**Choice of biaxial strain in the (001) plane for a target volume per atom in HgSe (zinc blende)**

This entry determines, by Stillinger-Weber calculations in LAMMPS, the biaxial strain in the (001) plane at which HgSe (zinc blende) attains a volume per atom of 28.659 Å³ within 0.040 Å³. Calculations can be done at -1.2, 0, +1.2 and +2.4 % and at no other settings.

The first run, at 0 %, gives 28.150 Å³. I next try +2.4 %, because the current value is too low and stretching a crystal usually gives it more volume. The run gives 28.670 Å³. The result 28.670 Å³ at +2.4 % lies close enough to 28.659 Å³, and I stop here, having made two runs.